Tuning the effective hole mass of H3C4S3N (P2_1/c) through the pressure

The question is at which pressure the effective hole mass of H3C4S3N (P2_1/c) reaches 1.04 mₑ, within 0.02 mₑ. It is answered by mTASK calculations in VASP. All structures had been relaxed beforehand, with HSE06+D3. The runs are restricted to 0, 0.5, 1 and 2 GPa.

The search is started at 1 GPa, where 1.15 mₑ results. The result is too high, and the direction cannot be told from a single run. At 0 GPa, 1.43 mₑ is then found. Since the last step was in the wrong direction, the next run is made at 2 GPa, where 1.04 mₑ is found. Since the tolerance is satisfied, the search stops at this point, after three runs.